A target ionisation energy among films that contain phosphorus

The goal is to find, among 10 films that contain phosphorus, a crystal with an ionisation energy of 5.213 eV. A deviation of 0.070 eV is accepted. The ionisation energy of each candidate is computed separately with PBEsol in SIESTA 5.4.2. Structural relaxation was done separately, using r2SCAN. The candidates and their band gaps, known from earlier calculations, are shown in the table below.

```
candidate         crystal structure    film  band gap (eV)
Al3AsPN(010)                   Imm2   7.4 Å          0.702
GaInP2(11-20)                   R3m   6.0 Å          0.548
AlGa2As2P(010)                   Cm   4.0 Å          1.858
In3AsP2(11-20)                 P3m1   8.4 Å          1.258
AlInSbP(11-20)                  R3m   6.4 Å          0.417
Cs4CdAsP(11-20)                 R3m  15.5 Å          0.495
Al2In2P3N(11-20)               P3m1   9.6 Å          0.843
Al5As3P2(100)                 I-4m2   7.9 Å          1.145
CaCuP(11-20)               P6_3/mmc   4.0 Å          1.204
AlGa3InP5(11-20)                R3m   3.9 Å          1.982
```

Within films that contain phosphorus, the band gaps and ionisation energies from earlier results mostly rise together. A larger band gap thus points to a higher ionisation energy. This guides which candidate is tried next.

We start with Al3AsPN(010). The calculation gives 4.664 eV. The result falls short of the target. So we choose Al2In2P3N(11-20), whose band gap is larger at 0.843 eV. Its result is 5.171 eV. This crystal meets the requirement. The search ends after two runs.